# Adjusting biaxial strain in the (001) plane to reach a set mean nearest-neighbour distance for Bi4PClO4 (C2/m)

Calculations with PBE in SIESTA are used to find the biaxial strain in the (001) plane at which the mean nearest-neighbour distance of Bi4PClO4 (C2/m) equals 2.4427 Å to within 0.0010 Å. Only -3, -2, -1 and 0 % are available as settings for the runs.

The first run, at 0 %, gives 2.4501 Å.

The result so far is too high, and stretching a crystal usually moves its atoms apart. On that basis the search continues with -1 %, which returns 2.4426 Å.

This agrees with the target within tolerance, which ends the search.